Using MS2 in VASP 6.6.1, I vary the share of Nb replaced by Ta until the volume per atom of KNbS3 (R3m) is 23.32 Å³ to within 0.03 Å³. I can only run the calculations at 0, 25, 75 and 100 %.

Run 1 at 25 %: 23.72 Å³.
Above target. One run is not enough to choose a direction, so next is 0 %, giving 23.86 Å³.
Drawing a straight line through the last two points puts the target near 96 %. At 100 %, the nearest available, the result is 23.33 Å³.
This is within tolerance, so the search ends after three runs.